**Y3Al2GaIn2N8 (Cm): the strain along [100] under uniaxial stress at which a target mean nearest-neighbour distance is reached**

It is to be determined at which strain along [100] under uniaxial stress a mean nearest-neighbour distance of 2.1667 Å ± 0.0006 Å is obtained for Y3Al2GaIn2N8 (Cm). PBEsol calculations are run in the unnamed plane-wave code for this. The runs are restricted to -2.4, -1.2, 0, +1.2 and +2.4 %.

The search is started at 0 %, where 2.1743 Å results. This lies above the target. To see which way to go, a second run is made at -2.4 %, which gives 2.1786 Å.

The value moved away from the target. A run on the other side, at +1.2 %, gives 2.1718 Å. The last step went the right way but not far enough, so +2.4 % is tried next. It gives 2.1669 Å. With this, the target of 2.1667 Å is met within the tolerance, and the search is ended.

For reference, all runs are collected below in the order in which they were made.

```
strain (%)	mean nearest-neighbour distance (Å)
0	2.1743
-2.4	2.1786
1.2	2.1718
2.4	2.1669
```